The question addressed here is at which biaxial strain in the (001) plane the volume per atom of ZnS (zinc blende) comes to 19.50 Å³ within 0.03 Å³. Calculations with PBEsol in VASP 6.6.1 provide the answer. Runs can be carried out at -2, -1, 0, +1 and +2 %, and at no other setting.

The search begins at 0 %, where the result is 19.24 Å³. The value obtained so far is too low. Since stretching a crystal usually gives it more volume, the next run uses +2 %, which gives 19.52 Å³. This value lies within the tolerance of the target, so the search stops here.